Screening crystals that contain arsenic for a target band gap

Which of 10 crystals that contain arsenic has a band gap of 1.78 eV? A deviation of up to 0.07 eV is accepted. The band gap is computed with PBE0@PBE in GPAW, for one crystal after another. The structures used here come from a prior relaxation with r2SCAN. The table below gives the known mean atomic mass of each candidate.

| candidate | structure | mean atomic mass (u) |
|---|---|---|
| OsAs2 | Pnnm | 113.36 |
| Al2GaSb2As | Imm2 | 73.69 |
| BaCd2As2 | P-3m1 | 102.40 |
| Ga4As3P | Amm2 | 66.83 |
| AlAs | wurtzite | 50.95 |
| Ag3AsSe3 | R3c | 90.78 |
| Y4AsClO4 | P2/m | 53.00 |
| CsCdAs3O6 | R3 | 51.46 |
| CsHgAs3O6 | R3 | 59.48 |
| AlIn3As2P2 | Cmm2 | 72.90 |

In earlier results for crystals that contain arsenic, the mean atomic mass and the band gap mostly move in opposite directions. Candidates with a higher mean atomic mass are therefore expected to have a smaller band gap. This guides the choice.

CsCdAs3O6 is calculated first. It gives 4.57 eV. This result is too high. The next candidate therefore has a higher mean atomic mass. It is OsAs2, with a mean atomic mass of 113.36 u. Its result is 1.78 eV. This crystal meets the tolerance. The search among candidates is complete.